Adjusting the pressure to reach a target volume per atom in BN (zinc blende)

Our goal is a volume per atom of 5.866 Å³ for BN (zinc blende), within 0.004 Å³, and the setting we can change is the pressure. We find it by running GFN1-xTB calculations in tblite 0.8.0. Before we look for an answer, keep in mind that calculations can only be run at a fixed set of settings, namely 0, 1.5, 3 and 6 GPa.

We begin at 3 GPa. This first run gives 5.845 Å³.

At this point the result is too low. Here a basic fact helps us: pressure lowers the volume per atom. Following it, we choose 1.5 GPa for the next run and obtain 5.867 Å³.

We have reached 5.866 Å³ within the tolerance, and the search ends here.

Interpolating between our results, we find that the value would be exactly 5.866 Å³ at about 1.57 GPa.